The question here: at what biaxial strain in the (0001) plane does the band gap of Y2MgTe4 (P-6m2) reach 1.12 eV, within 0.01 eV? We answer it with PBE calculations in GPAW. Calculations can be done at -1, 0, +1 and +2 % and at no other settings.

Our first calculation is at 0 %, and it gives 1.09 eV.

This lies below the target. To see which way the value moves, we run at +2 % as well and get 1.16 eV.

Going by a straight line through the two latest runs, the target sits at about +0.9 %. We run at +1 % and obtain 1.12 eV.

That meets the target, so we stop after three runs.

Putting it all together, the runs appear below in the sequence they were carried out.

\begin{tabular}{lr}
\hline
strain (\%) & band gap (eV) \\
\hline
0 & 1.09 \\
2 & 1.16 \\
1 & 1.12 \\
\hline
\end{tabular}